Of 12 crystals of space group Cm, one with a density of 5.94 g/cm³, within 0.20 g/cm³, is sought. Each candidate is calculated in turn with LDA in SIESTA.

Candidates and their known mean atomic mass:

```
candidate	mean atomic mass (u)
Al3BN4	18.5
InCuSn	99.0
Al2Ga2InN5	37.8
MgCd3Se2S2	72.9
TaMoAs4	96.1
Al2Ga2InP5	46.3
TaWMoSi6	69.9
ZnCd3Te4	114.1
Al2Ga2PN3	33.3
Al2Ga2InAs5	68.3
Mg4GeSnSe4O4	47.7
VWMo2SO7	47.6
```

Trend for crystals of space group Cm from earlier results: higher mean atomic mass, mostly higher density. The candidates are chosen accordingly.

Starting with Mg4GeSnSe4O4, the density comes out as 3.96 g/cm³. Since the last result is too low, the next candidate has a higher mean atomic mass: MgCd3Se2S2, at 72.9 u, giving 4.79 g/cm³. The linear estimate for the mean atomic mass is about 107.8 u, and of the remaining candidates ZnCd3Te4 comes nearest, with 114.1 u. It gives 5.91 g/cm³. The result matches the target 5.94 g/cm³, so this is the crystal looked for. The search stops after three runs.